## Reaching a chosen lattice parameter a in Hf5Al2C3 (R-3m) by adjusting pressure

Our aim is to tune the pressure until the lattice parameter a of Hf5Al2C3 (R-3m) equals 3.2567 Å within 0.0040 Å, with every step computed using PET-OMAD-S in UPET 0.3.1. In answering it, we can draw only on calculations at 0, 4, 8 and 12 GPa, the settings at which runs are possible.

We begin at 4 GPa, where the calculation yields 3.2308 Å. The result up to this point is too low. It is known that pressure usually shortens the lattice parameters, so the setting has to be shifted accordingly, and with 0 GPa the calculation gives 3.2576 Å.

This lies within the tolerance of the target, so the search ends here. By interpolating between the results, we estimate that 3.2567 Å exactly would correspond to about 0.13 GPa.